Among 12 crystals that contain zinc, the aim is a volume per atom of 13.005 Å³ within 0.500 Å³. Candidates are calculated one after another with CHGNet 0.3.0 in the chgnet package.

The mean atomic mass, already known, is listed for each candidate below.

<table>
<tr><th>candidate</th><th>structure</th><th>mean atomic mass (u)</th></tr>
<tr><td>Ti2ZnNiO6</td><td>R3</td><td>31.58</td></tr>
<tr><td>ZnSeO4</td><td>P2/c</td><td>34.72</td></tr>
<tr><td>Zn2As2O7</td><td>C2/m</td><td>35.69</td></tr>
<tr><td>ZnSiN2</td><td>R3m</td><td>30.37</td></tr>
<tr><td>ZrZn</td><td>CsCl type</td><td>78.30</td></tr>
<tr><td>MgZn3O4</td><td>Cm</td><td>35.56</td></tr>
<tr><td>MgZn4CdO6</td><td>Cm</td><td>41.19</td></tr>
<tr><td>Zn5NiO6</td><td>P3m1</td><td>40.13</td></tr>
<tr><td>ZnHg3S4</td><td>P-43m</td><td>99.42</td></tr>
<tr><td>Zn2CdSeS2</td><td>I-4m2</td><td>64.38</td></tr>
<tr><td>Zn3SeS2</td><td>R3m</td><td>56.54</td></tr>
<tr><td>Mg2ZnCdO4</td><td>C2/m</td><td>36.30</td></tr>
</table>

Guiding the choice is a trend seen in earlier results for crystals that contain zinc: a higher mean atomic mass mostly goes with a larger volume per atom.

A first calculation, for MgZn3O4, yields a volume per atom of 12.361 Å³. For Mg2ZnCdO4, chosen for its higher mean atomic mass of 36.30 u after a result that was too low, the calculation gives 10.939 Å³. Against the rule of thumb, Mg2ZnCdO4 moved the result away from the target. Clearly the mean atomic mass is not the only factor, and the search goes on. With the value below the target, MgZn4CdO6 is tried next for its higher mean atomic mass of 41.19 u. The result is 13.067 Å³. The target is met by MgZn4CdO6, at 13.067 Å³.